Question: which biaxial strain in the (111) plane gives V6AlSb (Pm-3) a mean nearest-neighbour distance of 2.4272 Å, within 0.0002 Å? It is answered by runs with PET-OMat-S in UPET. Only the following settings are available: -3, -1.5, 0, +1.5 and +3 %.

A first calculation at -3 % yields 2.4262 Å. Here the value is too low. It is known that stretching a crystal usually moves its atoms apart, so 0 % is chosen next. The run gives 2.4279 Å. From the last two runs, a linear estimate gives about -1.2 %. Of the settings available, -1.5 % is nearest: 2.4273 Å. The search therefore ends here, after three runs, with a result close enough to 2.4272 Å.

Listed below, in order of execution, are the runs described so far.

| strain (%) | mean nearest-neighbour distance (Å) |
|---|---|
| -3 | 2.4262 |
| 0 | 2.4279 |
| -1.5 | 2.4273 |